The question was at which biaxial strain in the (001) plane the density of Pt2Ru2Si3Ge (Pm) reaches 10.44 g/cm³, to within 0.04 g/cm³. I've tried to answer it with PBEsol calculations in SIESTA. I should mention that I'm limited to -3, -1.5, 0, +1.5 and +3 %, and runs at any other setting aren't possible.

Starting at -3 %, I obtained 11.13 g/cm³. So far the value had come out too high. As stretching a crystal usually lowers its density, the sensible next step was 0 %, and that run gave 10.77 g/cm³. Fitting a straight line to the last two runs points to about +2.7 %. The run at +3 %, as close to that as the settings allow, gave 10.42 g/cm³. That falls within the tolerance, so no further runs were needed.